Search over biaxial strain in the (10-10) plane for a target density in Rh2O3 (R-3c)

At which biaxial strain in the (10-10) plane does the density of Rh2O3 (R-3c) come to 7.66 g/cm³, within 0.01 g/cm³? The question was answered with PBE calculations carried out in SIESTA. Runs are available at 0, +0.5, +1 and +1.5 % and at no other settings, which means the setting in question can only be one of these.

A first calculation at 0 % yields 7.74 g/cm³. It is known that stretching a crystal usually lowers its density. With the current value too high, this pointed the search toward +1 %, and the run there gave 7.66 g/cm³. This lies within the tolerance, so the search ends here after two runs.